Aim: find the pressure at which AlAs (zinc blende) has a Poisson's ratio of 0.2856, within 0.0030, using PBEsol in Quantum ESPRESSO 7.5. We can run at 0, 1.5, 3, 4.5 and 6 GPa only.

A first run at 4.5 GPa yields 0.3099. This is above the target. With a single run the direction is unclear, so 6 GPa is tried next: 0.3210.

A straight line through the two latest runs hits the target at about 1.2 GPa. At 1.5 GPa, the nearest available setting, the result is 0.2840. With this result inside the tolerance, the search is complete.